# The surface energy across films with (110) faces and the search for a desired value

The question is which of 14 films with (110) faces has a surface energy of 0.95 J/m², to within 0.06 J/m². The surface energy is calculated for one candidate at a time with UPET at the PET-OMat-S level. From earlier work, the mean nearest-neighbour distance is available for each of the candidates, and is collected in the following table.

```json
[
  {"candidate": "TiVMnCo(110)", "crystal structure": "P4mm", "film": "6.2 Å", "mean nearest-neighbour distance (Å)": 2.4250},
  {"candidate": "TaVC2(110)", "crystal structure": "P4/mmm", "film": "4.4 Å", "mean nearest-neighbour distance (Å)": 2.0713},
  {"candidate": "TiSiGe(110)", "crystal structure": "F222", "film": "4.3 Å", "mean nearest-neighbour distance (Å)": 2.5130},
  {"candidate": "Al3NiAg2(110)", "crystal structure": "P4/mmm", "film": "6.3 Å", "mean nearest-neighbour distance (Å)": 2.6380},
  {"candidate": "GaAlAs2(110)", "crystal structure": "P4/mmm", "film": "5.4 Å", "mean nearest-neighbour distance (Å)": 2.5490},
  {"candidate": "NiCu(110)", "crystal structure": "CsCl type", "film": "9.8 Å", "mean nearest-neighbour distance (Å)": 2.4254},
  {"candidate": "NiSi2(110)", "crystal structure": "fluorite", "film": "15.2 Å", "mean nearest-neighbour distance (Å)": 2.3177},
  {"candidate": "BeFeNiSi(110)", "crystal structure": "F-43m", "film": "3.8 Å", "mean nearest-neighbour distance (Å)": 2.2965},
  {"candidate": "Sc5NiAg4(110)", "crystal structure": "P4/mmm", "film": "6.9 Å", "mean nearest-neighbour distance (Å)": 2.8172},
  {"candidate": "AlAs(110)", "crystal structure": "zinc blende", "film": "6.1 Å", "mean nearest-neighbour distance (Å)": 2.4610},
  {"candidate": "ScS(110)", "crystal structure": "rock salt", "film": "10.9 Å", "mean nearest-neighbour distance (Å)": 2.5482},
  {"candidate": "TiMoN(110)", "crystal structure": "Imma", "film": "5.9 Å", "mean nearest-neighbour distance (Å)": 1.9800},
  {"candidate": "VNiSi(110)", "crystal structure": "half-Heusler", "film": "7.7 Å", "mean nearest-neighbour distance (Å)": 2.3234},
  {"candidate": "MnIrB4(110)", "crystal structure": "Pmm2", "film": "9.7 Å", "mean nearest-neighbour distance (Å)": 1.8485}
]
```

In earlier results for films with (110) faces, the mean nearest-neighbour distances and surface energies have mostly moved in opposite directions, a larger mean nearest-neighbour distance usually meaning a lower surface energy. The selection follows this pattern.

We begin with VNiSi(110), which gives 2.04 J/m². This is too high, so a crystal with a larger mean nearest-neighbour distance is taken next: Al3NiAg2(110), whose mean nearest-neighbour distance is 2.6380 Å. It gives 1.00 J/m². This is the crystal that was sought, and the search ends after two runs.